The aim is to find the strain along [100] under uniaxial stress at which CoNiSn2 (Pmm2) has a density of states near the Fermi level of 0.65 states/eV per atom, within 0.01 states/eV per atom. The runs were made with PBE in VASP 6.6.1. The choice is limited to -1.2, 0, +1.2 and +2.4 %, since these are the only settings at which runs can be made.

At −1.2 %, the first run yields 0.54 states/eV per atom.
A result below the target from the first run, made at an extreme setting, leaves only one side of the range to explore. The search therefore moves to +1.2 %, where the value is 0.62 states/eV per atom.
A linear estimate from the last two results places the target near +2.1 %, so the next run is at +2.4 %, the closest setting. It gives 0.65 states/eV per atom.
This meets the target of 0.65 states/eV per atom within the tolerance, and no further runs are needed.